### Locating a target defect formation energy within gallium vacancies

From a set of 12 gallium vacancies, a crystal with a defect formation energy of 10.36 eV, within 0.30 eV, is to be found by successive PBEsol calculations with VASP 6.6.1.

Earlier calculations provide the maximum shift of a host atom of every candidate, and these values are collected below.

| candidate | crystal structure | defect | max. shift of a host atom (Å) |
|---|---|---|---|
| ScGa2InO6 | R3 | Ga vacancy (site 1 of 2), cell of 39 atoms | 0.3 |
| GaBO3 | R-3c | Ga vacancy, cell of 39 atoms | 0.1 |
| Al2Ga5As7 | R3m | Ga vacancy (site 4 of 5), cell of 41 atoms | 0.3 |
| Al2Ga2InN5 | R3m | Ga vacancy (site 2 of 2), cell of 29 atoms | 0.2 |
| AlGaIn2Sb4 | R3m | Ga vacancy, cell of 31 atoms | 0.8 |
| Ga7SbAs2P4 | Cm | Ga vacancy (next to 1 As, 1 P and 2 Sb), cell of 27 atoms | 0.6 |
| AlGa3In4N8 | P-4 | Ga vacancy (site 2 of 2), cell of 31 atoms | 0.4 |
| Sc3Ga2N5 | C2/m | Ga vacancy, cell of 29 atoms | 0.2 |
| AlGaSbAs | P3m1 | Ga vacancy, cell of 35 atoms | 0.5 |
| GaInSbP | R3m | Ga vacancy, −0.75% biaxial strain in the (0001) plane, cell of 27 atoms | 0.5 |
| MgZnGa4O8 | F-43m | Ga vacancy, cell of 27 atoms | 0.2 |
| Sc2GaInO6 | R3 | Ga vacancy, cell of 39 atoms | 0.3 |

In previous results for gallium vacancies, the maximum shift of a host atom and the defect formation energy tend to move in opposite directions, so a larger maximum shift of a host atom is taken to indicate a lower defect formation energy when candidates are selected.

The search begins with the Ga vacancy in AlGaIn2Sb4, for which a defect formation energy of 1.86 eV is calculated. The value falls short of the target, so a candidate with a smaller maximum shift of a host atom is chosen. For the Ga vacancy in ScGa2InO6 (0.3 Å), 8.94 eV is obtained. As the result is too low, the Ga vacancy in Al2Ga2InN5 is calculated next, its maximum shift of a host atom of 0.2 Å being smaller. It yields 7.21 eV. The result for the Ga vacancy in Al2Ga2InN5 moves away from the target, contrary to the rule of thumb, indicating that maximum shift of a host atom alone does not determine the outcome. The search is continued. A smaller maximum shift of a host atom is sought next because the value is too low, and the Ga vacancy in GaBO3, with a maximum shift of a host atom of 0.1 Å, gives 10.24 eV. This crystal is therefore the one sought, and the search was ended after four runs.